We sought the pressure at which the minimum direct gap of Sr2ZrTiO6 (I4/m) reaches 2.78 eV, within 0.01 eV, using PBE calculations in GPAW. Runs can be carried out only at 0, 2, 4, 6 and 8 GPa, with no intermediate settings.

Starting at 4 GPa, we obtain 2.74 eV. With the value below the target and only one point available, we added a run at 0 GPa, which yields 2.65 eV.

From a straight line through the last two points, the target should lie at roughly 5.8 GPa. The run at 6 GPa, the nearest setting available, yields 2.78 eV. The result lies close enough to 2.78 eV to fall within the tolerance, and no further runs are needed.